This search goes through 13 crystals that contain phosphorus to find one whose effective electron mass is 0.155 mₑ, within 0.030 mₑ. Candidates are run one at a time with PBE in SIESTA. We did not relax the structures with the same method: that step was done with PBEsol. The table below lists the band gap of every candidate, as known from earlier calculations.

```
candidate      structure  band gap (eV)
Al7GaAs6P2          Imm2           1.29
Mg2Be4P3N             Cm           0.56
Mg3AsP             P-42m           0.81
Al3In3Sb2As3P       P31m           0.58
Sc2AlGaP4           P3m1           1.36
Na2AsPH8O10           Pm           4.37
LiAlPF            P6_3mc           1.74
AlIn4As3P2            C2           0.64
Ga6SbAsP4             Cm           0.88
Mg3P2              Pn-3m           1.06
AlGa4As4P             Cm           1.18
Al3Ga2As4P         I-4m2           1.32
AlGa7As6P2            Cm           1.01
```

To choose the next candidate, the workflow relies on earlier results for crystals that contain phosphorus: in these, a larger band gap mostly comes with a larger effective electron mass.

We start with Na2AsPH8O10, which gives 0.687 mₑ. The target lies below this result, so the search continues with LiAlPF, which has a smaller band gap of 1.74 eV. It yields 0.138 mₑ. That settles it after two runs: this crystal is the one we were looking for.